Identifying a crystal with a set band gap among crystals of space group C2/m

Which of 10 crystals of space group C2/m has a band gap of 1.41 eV, within 0.10 eV? We calculate band gap for one candidate at a time, at the PW91 level with FLEUR. Before the present calculations, each structure was relaxed with PBE. The table below lists the known mean atomic mass of every candidate.

| candidate | mean atomic mass (u) |
|---|---|
| SiGeSn2 | 84.53 |
| TaNb2C3 | 67.13 |
| Ta3VC4 | 80.23 |
| Mg2ZnO3 | 27.00 |
| Mg6ZnCdSe8 | 59.71 |
| LiAg3Cl4 | 59.04 |
| Bi4PClO4 | 96.63 |
| LiAg3Br4 | 81.27 |
| LiAg3I4 | 104.77 |
| TiO2 | 26.62 |

Among crystals of space group C2/m, a higher mean atomic mass has mostly gone with a smaller band gap in earlier results. The choice of candidates follows this trend.

We begin with Ta3VC4, obtaining 0.00 eV. Next is Mg6ZnCdSe8, whose mean atomic mass of 59.71 u is lower. Its result is 0.55 eV. The linear estimate for mean atomic mass is about 27.62 u. Of the remaining candidates, Mg2ZnO3 (27.00 u) is nearest and returns 2.90 eV. Next is LiAg3Cl4, whose mean atomic mass of 59.04 u is higher. Its result is 1.47 eV. This crystal is the one sought, and the search ends after four runs.